A crystal with the wanted electron affinity among films that contain barium

The question is which of 8 films that contain barium has an electron affinity of 2.13 eV, within 0.04 eV. I calculate the electron affinity with LAK in VASP, one candidate at a time. Before these calculations, r2SCAN serves to relax the crystal structures. Earlier calculations give the band gap for each candidate, listed below.

\begin{tabular}{lrrr}
\hline
candidate & crystal structure & film & band gap (eV) \\
\hline
Ba2YNbO6(110) & Fm-3m & 9.0 Å & 2.496 \\
BaCSNCl(010) & P2\_1/m & 9.3 Å & 4.614 \\
BaSrTe2(001) & – & 13 Å, Ba at the surface & 2.059 \\
BaCl2(001) & Pnma & 9.4 Å & 6.003 \\
BaGeO3(001) & P2\_12\_12\_1 & 6.4 Å & 4.192 \\
BaO2(001) & I4/mmm & 13.5 Å & 2.927 \\
Ba2TlPCl2(11-20) & P-6m2 & 8.9 Å & 0.642 \\
BaCd2P2(10-11) & P-3m1 & 6.9 Å & 1.668 \\
\hline
\end{tabular}

Earlier results for films that contain barium show that those with a larger band gap mostly have a smaller electron affinity, and I use that to guide the choice.

1. Ba2TlPCl2(11-20) goes first, at 2.28 eV.
2. That is too high, so I take a crystal with a larger band gap next: BaCd2P2(10-11), whose band gap is 1.668 eV. It gives 2.11 eV.

This lies within the tolerance, so the search ends with this crystal after two runs.